This section determines the pressure for which BaZrAl2O6 (P4/mmm) has a lattice parameter c of 7.4284 Å, with a tolerance of 0.0060 Å. The calculations were done with VASP at the PBEsol level. Only the settings 0, 2.5, 5 and 10 GPa can be run.

Run 1 at 0 GPa gives 7.4601 Å.

The current result is too high. Since pressure usually shortens the lattice parameters, the next run uses 5 GPa, on the side this indicates. It gives 7.3961 Å.

A straight line through the last two points meets the target at about 2.5 GPa, so the next run is at 2.5 GPa, the nearest available setting. It gives 7.4269 Å.

The result is within the tolerance, so no further runs are needed. Total: three runs.

The runs described above are listed below in the order in which they were performed.

| pressure (GPa) | c (Å) |
|---|---|
| 0 | 7.4601 |
| 5 | 7.3961 |
| 2.5 | 7.4269 |